Crystals of three elements screened for density

Target: a density of 7.160 g/cm³, within 0.300 g/cm³. Candidates: 14 crystals of three elements. Method: SCAN in VASP, one candidate per run. The table below gives the mean atomic mass for each candidate.

```json
[
  {"candidate": "TiRu2W (P4/mmm)", "mean atomic mass (u)": 108.5},
  {"candidate": "MgHgTe2 (I-42d)", "mean atomic mass (u)": 120.0},
  {"candidate": "TiNiGe (half-Heusler)", "mean atomic mass (u)": 59.7},
  {"candidate": "CaSiN2 (I-42d)", "mean atomic mass (u)": 24.0},
  {"candidate": "AlInAs2 (R3m)", "mean atomic mass (u)": 72.9},
  {"candidate": "Al2GaN3 (P3m1)", "mean atomic mass (u)": 27.6},
  {"candidate": "Zr2Hf2C (P4/mmm)", "mean atomic mass (u)": 110.3},
  {"candidate": "Hf2Al3Ir (R-3m)", "mean atomic mass (u)": 105.0},
  {"candidate": "GaInTe2 (P4/mmm)", "mean atomic mass (u)": 109.9},
  {"candidate": "CsMgF3 (cubic perovskite)", "mean atomic mass (u)": 42.8},
  {"candidate": "In3As2N (Immm)", "mean atomic mass (u)": 84.7},
  {"candidate": "Zr2Hf3N5 (R-3m)", "mean atomic mass (u)": 78.8},
  {"candidate": "ScB3N4 (Amm2)", "mean atomic mass (u)": 16.7},
  {"candidate": "In2SeS2 (C2)", "mean atomic mass (u)": 74.5}
]
```

For crystals of three elements, earlier results indicate that a higher mean atomic mass mostly goes with a higher density. The next candidate is chosen on this basis. For TiNiGe, the first candidate, the calculated density is 6.802 g/cm³. Too low. Moving to a higher mean atomic mass, the next run is AlInAs2 (mean atomic mass 72.9 u), with a result of 4.768 g/cm³. AlInAs2 moved the result away from the target. The mean atomic mass is evidently an incomplete guide, and the search continues. Since the value is below the target, Hf2Al3Ir is chosen next for its higher mean atomic mass of 105.0 u. It yields 10.733 g/cm³. From a straight line through the two most recent results, the target lies at a mean atomic mass of about 85.8 u. The next run is therefore In3As2N (mean atomic mass 84.7 u), giving 7.247 g/cm³. The result matches the target, which identifies this crystal as the one sought and ends the search.